At which strain along [0001] under uniaxial stress does the band gap of SnC (P6_3mc) reach 0.81 eV, within 0.01 eV? Calculations with optB86b-vdW in VASP 6.6.1 answer this. Before these calculations, the structures were relaxed with PBEsol. Calculations can be run only at the settings 0, +0.5, +1 and +1.5 %, so the answer has to be taken from among these values.

Starting at 0 %, the calculation gives 0.90 eV. The first run used a setting at one end of the available range, and its result was too high. Only settings on one side of it remain, so the next run uses +0.5 %, which gives 0.86 eV. Following a straight line through the last two runs, the target lies near +1.12 %. The next run uses +1 %, the nearest setting, and gives 0.81 eV. This is within the tolerance of the target, so the search ends after three runs.